# Searching crystals of space group I4mm for a target formation energy

The search covers 14 crystals of space group I4mm and seeks a formation energy of -2.5017 eV/atom, within 0.1000 eV/atom. The formation energy of each candidate is calculated separately with PBEsol in GPAW. Earlier calculations provide the mean nearest-neighbour distance for all candidates. These values are collected below.

```
candidate   mean nearest-neighbour distance (Å)
HfTiNbN3                                   2.13
Sr4BiSb                                    3.36
Cu8Si3Ge                                   2.39
Cu2Au2BiSb                                 2.71
BaSn2PbO6                                  2.18
GaAuSn                                     2.86
BaAuSi2Ge                                  2.71
CaHfCuO4                                   2.03
Cu2Au2SnSb                                 2.68
InAgSi                                     2.84
FeCo8Se3S5                                 2.20
Ti2NbCN2                                   2.10
WSnO5                                      1.85
ZrTiSn2O6                                  2.00
```

For crystals of space group I4mm, earlier results indicate that the mean nearest-neighbour distance and the formation energy mostly rise together: a larger mean nearest-neighbour distance tends to accompany a higher formation energy. The choice of candidates follows this.

The first candidate is FeCo8Se3S5, with a formation energy of -0.4554 eV/atom. To bring the value down, the next candidate is ZrTiSn2O6, with a smaller mean nearest-neighbour distance of 2.00 Å. Its result is -2.4101 eV/atom. The crystal therefore meets the requirement, and no further candidate is examined.